Goal: find, among 14 crystals of space group Pmmm, one with a maximum atomic spin moment of 3.50 μB (±0.10 μB). Each candidate is calculated in turn with PBEsol in Quantum ESPRESSO.

Each candidate's mean nearest-neighbour distance, from earlier calculations:

| candidate | mean nearest-neighbour distance (Å) |
|---|---|
| Cr3TlB4 | 2.01 |
| MnNiPdPt | 2.63 |
| Co3Pd3Si2 | 2.52 |
| FeNi3 | 2.45 |
| Co2AgIr | 2.50 |
| MnFe3Pd2Pt2 | 2.61 |
| TaNbCr4C6 | 2.06 |
| FeCoCuPd | 2.52 |
| Fe2CoNi4Pd | 2.46 |
| CoNiPt2 | 2.61 |
| Ni3Pt | 2.47 |
| SrCaTiRuO6 | 2.08 |
| MnFe2Co3Ni2 | 2.43 |
| Mn3Al2Co3N2 | 1.99 |

Among crystals of space group Pmmm, those with a larger mean nearest-neighbour distance have mostly had a larger maximum atomic spin moment in earlier results. That guides which candidate to try. The first candidate is FeNi3, with a maximum atomic spin moment of 2.69 μB. Fell short. Next, MnFe3Pd2Pt2, whose mean nearest-neighbour distance is larger at 2.61 Å, gives 3.20 μB. Too low. A larger mean nearest-neighbour distance should help, so the next candidate is MnNiPdPt, with a mean nearest-neighbour distance of 2.63 Å. It gives 3.49 μB. So this one matches 3.50 μB, and the search ends here.